Screening crystals of space group C2/m for a target transverse speed of sound

Among 9 crystals of space group C2/m, one was sought whose transverse speed of sound came to 1.79 km/s, to within 0.05 km/s. The candidates were calculated one by one with SevenNet-l3i5, using SevenNet.

For every candidate, the mean atomic mass had been known beforehand. The values are given below.

```
candidate,mean atomic mass (u)
HfSi3S8,43
Cd5SeS4,77
Co3Cu2,61
Mg2ZnCdSe4,68
LaYSi2O7,36
AgPt2Ir,173
LaScAu2O4,80
Al4GeO8,24
RbKTa2O6,58
```

For crystals of space group C2/m, earlier work had found that the transverse speed of sound tended to be lower when the mean atomic mass was higher. This served as a guide in choosing candidates. The first crystal calculated was LaYSi2O7. Its transverse speed of sound came out at 3.01 km/s. Since the result was too high, the search moved to Cd5SeS4, a crystal with a higher mean atomic mass of 77 u. Its value was 2.18 km/s. A linear estimate from the last two results placed the target near a mean atomic mass of 96 u. The closest remaining candidate was LaScAu2O4, with 80 u, which gave 1.79 km/s. This result met the target of 1.79 km/s within the tolerance, so the crystal sought had been identified after three runs.